For AlBiO3 (R3c), the band gap is to be brought to 2.617 eV, within 0.005 eV, by choosing the pressure. Calculations with PBE in CP2K at different settings settle the question. Here the available settings are 0, 2.5, 5 and 10 GPa, and results exist for no others.

Starting at 0 GPa, the result is 2.661 eV. We started at one end of the available settings, and the value there is too high. Only the settings on the opposite side can help, so the next run uses 5 GPa and yields 2.615 eV. The result agrees with 2.617 eV to within the tolerance, and no further runs are needed. By interpolation between the runs, the exact target of 2.617 eV corresponds to about 4.78 GPa.